Finding a crystal with a wanted c-axis lattice thermal conductivity at 300 K among crystals that contain magnesium

Using PBEsol in GPAW, we will calculate the c-axis lattice thermal conductivity at 300 K of 9 crystals that contain magnesium one by one until we find one at 5.7 W/(m K), allowing a deviation of 0.7 W/(m K).

We already know the mean atomic mass of all candidates. It is listed below.

```
candidate	mean atomic mass (u)
MgSe (wurtzite)	51.6
Ca2MgS3 (P-3m1)	33.4
MgCO3 (R-3c)	16.9
KLiMgTe2 (I-4m2)	65.1
MgCdTe2 (P-4m2)	98.0
NaMgAs (P4/nmm)	40.7
MgGeN2 (P3m1)	31.2
MgZnO2 (P4/mmm)	30.4
MgGa2Se4 (I-42m)	68.5
```

What do earlier results for crystals that contain magnesium tell us? Mostly, a higher mean atomic mass goes together with a lower c-axis lattice thermal conductivity at 300 K, and we will let this guide the choice.

Starting with NaMgAs, the calculation yields 1.4 W/(m K). Because the result is too low, we choose MgGeN2, whose mean atomic mass of 31.2 u is lower. Its result is 42.6 W/(m K). Next, we draw a straight line through the last two results. It meets the target near a mean atomic mass of 39.7 u, so we take Ca2MgS3, the closest remaining candidate at 33.4 u, and get 11.8 W/(m K). So far the search has not found a match. From the results and the rule that guided the search, the crystal we want should have a mean atomic mass between 33.4 u and 40.7 u, yet none of the remaining candidates falls in that range. The closest result came from NaMgAs, with 1.4 W/(m K).